Target: a maximum zone-centre phonon frequency without LO shift of 594.5 cm⁻¹, within 50.0 cm⁻¹, among 15 crystals of three elements. Method: r2SCAN+D3(BJ)-ATM in the unnamed code, one candidate per run.

Before the search starts, the mean nearest-neighbour distance of the candidates is already available from earlier calculations. The values are collected here.

| candidate | structure | mean nearest-neighbour distance (Å) |
|---|---|---|
| NbWS4 | P-6m2 | 2.439 |
| SrCa2As2 | P-3m1 | 2.977 |
| ScInO3 | R3c | 2.073 |
| MgSiAs2 | I-42d | 2.415 |
| Al5InN6 | P31m | 1.901 |
| GaAlSb2 | P3m1 | 2.651 |
| MgZn3S4 | P3m1 | 2.337 |
| ZnCO3 | R-3c | 1.448 |
| ZnCdTe2 | P-4m2 | 2.695 |
| Ga3AsP2 | Imm2 | 2.365 |
| AlGaSe5 | I-4 | 2.453 |
| Te2H16C11 | P-1 | 1.202 |
| Zn3BeS4 | P-43m | 2.205 |
| Sc3InN4 | Pmm2 | 2.134 |
| NbPO4 | Cmcm | 1.624 |

Among crystals of three elements, a larger mean nearest-neighbour distance has mostly gone together with a lower maximum zone-centre phonon frequency without LO shift in earlier results. The search uses this as a guide.

Te2H16C11 is calculated first, and its maximum zone-centre phonon frequency without LO shift is 3111.3 cm⁻¹. Since the value is too high, the next crystal should have a larger mean nearest-neighbour distance. The choice is SrCa2As2, at 2.977 Å, and it yields 223.0 cm⁻¹. The straight line through the two latest results reaches the target at a mean nearest-neighbour distance near 2.749 Å, so ZnCdTe2, at 2.695 Å the nearest remaining choice, is calculated next. It gives 171.4 cm⁻¹. With ZnCdTe2 the value moved away from the target, contrary to the rule of thumb. The mean nearest-neighbour distance evidently does not decide everything, and the search goes on. Since the value is too low, the next crystal should have a smaller mean nearest-neighbour distance. The choice is MgSiAs2, at 2.415 Å, and it yields 397.8 cm⁻¹. Joining the last two results by a straight line gives a mean nearest-neighbour distance of roughly 2.172 Å for the target. The nearest candidate left is Zn3BeS4 (2.205 Å), and it gives 499.3 cm⁻¹. From the last two points, a straight line suggests a mean nearest-neighbour distance of about 2.008 Å. Among those left, ScInO3 is closest at 2.073 Å. Its result is 642.8 cm⁻¹. The result matches the target of 594.5 cm⁻¹ within the tolerance, and this crystal is the one sought. The search ends after six runs.